For La2Ti2O7 (Fd-3m), the task is to locate the strain along [110] under uniaxial stress that gives a transverse strain of 0.871 %, with a tolerance of 0.080 %. The runs are done with PBE in VASP. The calculations can only be run at the following settings: -3, -1.5, +1.5 and +3 %.

A first calculation at +3 % yields -0.817 %.

As a crystal that is stretched in one direction usually shrinks across it, and the present value is too low, the search moves towards +1.5 %. With this setting we obtain -0.418 %.

Drawing a straight line through the last two results, we expect the target near -3.3 %. We run the closest available setting, -3 %, and obtain 0.866 %.

With this value inside the tolerance, the search is complete after three runs.